The aim is to find which of 13 crystals that contain lanthanum has a band gap of 3.07 eV, within 0.10 eV. The band gap is calculated for one candidate at a time with PBEsol in Quantum ESPRESSO 7.5. Values of volume per atom from earlier calculations are collected for all candidates in the following table.

```
candidate	structure	volume per atom (Å³)
La4MnFeCo2Si4	I-42m	19.184
LaInAu2O4	C2/m	16.880
La2HfZnO6	Fm-3m	12.941
LaScAl2O6	I-42m	10.066
La2CdSnO6	P2_1/c	14.117
LaZn3O4	P-43m	14.178
LaY3Al4O12	Im-3m	10.161
LaGaHg	P-6m2	24.271
La2O3	P6/mmm	22.292
LaAuSb2	P4/nmm	25.281
SrLa2P2Cl2	Cc	25.582
KLaHf2O6	P4/mmm	13.555
LaYTi2Se6	Fm-3m	23.107
```

Among crystals that contain lanthanum, a larger volume per atom has mostly come with a smaller band gap in earlier results. The search used this to decide which candidate to try.

Starting with LaInAu2O4, the calculated band gap is 1.37 eV. The result is below the target, so we choose a crystal with a smaller volume per atom, namely LaY3Al4O12 (10.161 Å³). It gives 2.96 eV. Because this is too low, we move to a smaller volume per atom and calculate LaScAl2O6, whose volume per atom is 10.066 Å³. This gives 3.11 eV. This is within the tolerance, and the search ended after three runs with this crystal.